For AlBO3 (R-3c), we vary the biaxial strain in the (0001) plane and calculate the in-plane stress with PBEsol in Quantum ESPRESSO until it meets 8.372 GPa, within 2.000 GPa. For this question, the workflow performs runs at -3, -1.5, +1.5 and +3 % and at no intermediate setting.

At +3 %, the first calculation yields 15.996 GPa. The value so far is too high. Since more stretching needs more tensile stress, the search moves to -1.5 %, which gives -9.360 GPa. A linear estimate from the last two runs puts the target near +1.6 %. We run at +1.5 %, the closest available setting, and obtain 8.465 GPa. This lies within the tolerance of the target, so the search ends here.